The question for Al4Ga2Sb3As3 (Cm) is at which shear strain between [100] and [010] its band gap reaches 0.36 eV, within 0.01 eV. We are answering it with PBEsol calculations in GPAW 26.7.0. The available settings are 0, +2.25, +4.5 and +6.75 %, and nothing in between can be run.

At 0 %, the starting point, the result is 0.38 eV. A value that is too high from the very end of the range narrows things down to one side. Our next run therefore used +2.25 %, and it returned 0.36 eV. This is close enough to the target of 0.36 eV, and we stop after two runs.